Among 11 crystals of space group Cmmm that contain oxygen, a crystal with a minimum direct gap of 1.40 eV, within 0.05 eV, is sought. The candidates are calculated individually with PBE in Quantum ESPRESSO. Previous calculations give the following mean nearest-neighbour distances for the candidates.

```
candidate   mean nearest-neighbour distance (Å)
Ba2I2O                                    3.064
La2ScAl3O9                                2.013
GaHgO2                                    1.996
CaZnO2                                    2.064
LuNbO4                                    2.020
NaLiTa2O6                                 2.086
BaCaZr2O6                                 2.216
Hf3SnO8                                   2.199
Mg5ZnO6                                   2.124
Ba2Cl2O                                   2.870
Ba2Br2O                                   2.946
```

Previous calculations on crystals of space group Cmmm that contain oxygen show that a larger minimum direct gap is mostly found together with a larger mean nearest-neighbour distance. The next candidate is chosen with this in mind.

Calculation begins with Ba2Br2O, which gives 3.30 eV. Since the value exceeds the target, the next candidate has a smaller mean nearest-neighbour distance. This is GaHgO2 (1.996 Å), which yields 1.43 eV. This is the crystal that was sought, and the search ends here.